Which of these 15 crystals of three elements has a maximum zone-centre phonon frequency without LO shift of 176 cm⁻¹, within 30 cm⁻¹? We calculate the maximum zone-centre phonon frequency without LO shift for one candidate at a time, using r2SCAN in VASP. The table below lists the mean nearest-neighbour distance for each candidate, taken from earlier calculations.

```
candidate	mean nearest-neighbour distance (Å)
Si3SnO8 (Pmmm)	1.8004
Sr3BiN (Pm-3m)	2.8317
Ga2PN (P3m1)	2.0695
Ga4AsP3 (P-43m)	2.3762
Ba3SnO (Pm-3m)	2.9588
LaAgO2 (R-3m)	2.1371
Cu3PSe4 (P-43m)	2.3485
CuAgS (Cmcm)	2.3170
LaPtSb (half-Heusler)	2.9600
FeRu2Si (Heusler)	2.5452
GaIn3N4 (P-43m)	2.0476
Sn2TeSe (R-3m)	3.0583
Sr2SiO4 (I4/mmm)	2.0309
CsCN (Amm2)	1.8711
ZrCoBi (half-Heusler)	2.6783
```

For crystals of three elements, a larger mean nearest-neighbour distance mostly goes with a lower maximum zone-centre phonon frequency without LO shift, as earlier results show. That helps us decide which candidate to try.

The first candidate is Si3SnO8, which gives 973 cm⁻¹.

That is too high, so next we try a crystal with a larger mean nearest-neighbour distance: FeRu2Si, whose mean nearest-neighbour distance is 2.5452 Å. It gives 301 cm⁻¹.

A straight line through the last two results puts the target at a mean nearest-neighbour distance of about 2.6837 Å. Of the crystals left, ZrCoBi comes nearest, with 2.6783 Å, and it gives 218 cm⁻¹.

With a straight line through the last two results, the target should be at a mean nearest-neighbour distance of about 2.7457 Å. Nearest to that among the rest is Sr3BiN, at 2.8317 Å, which gives 240 cm⁻¹.

The value for Sr3BiN went the wrong way, even though its mean nearest-neighbour distance suggested otherwise. So the mean nearest-neighbour distance is not all that counts, and we continue. To bring the value down, we go to a crystal with a larger mean nearest-neighbour distance: Ba3SnO, at 2.9588 Å. This gives 170 cm⁻¹.

So this is the crystal we were looking for, and the search stops here after five runs.